Finding a target minimum direct gap among crystals of space group Imm2

Among 8 crystals of space group Imm2, one is sought with a minimum direct gap of 0.8 eV, within 0.1 eV. Since each minimum direct gap must be calculated with PW91 in FLEUR, the candidates are taken one by one. All structures were first relaxed with PBEsol, and the calculations were then performed on them.

Each candidate's mean atomic mass is available beforehand and is shown in the table.

| candidate | mean atomic mass (u) |
|---|---|
| SiGe2 | 57.8 |
| ZnCd2SeS2 | 72.2 |
| MgCd2SeS2 | 65.4 |
| LuGaO3 | 58.5 |
| Al2InSb3 | 89.0 |
| Cd2HgSeS2 | 94.8 |
| LuScInN3 | 62.8 |
| Mg2Zn3O5 | 32.5 |

Since earlier results for crystals of space group Imm2 show that a higher mean atomic mass mostly comes with a smaller minimum direct gap, the candidates are chosen with this in mind. The calculation for LuGaO3, the first candidate, yields 3.4 eV. This is too high, so a crystal with a higher mean atomic mass is chosen next: Cd2HgSeS2, with a mean atomic mass of 94.8 u. It gives 0.3 eV. The last two results indicate, by a linear estimate, a mean atomic mass of roughly 88.9 u. Among those left, Al2InSb3 with 89.0 u is nearest, and its result is 0.8 eV. With this value the target of 0.8 eV is met within the tolerance, and this crystal is taken as the one sought.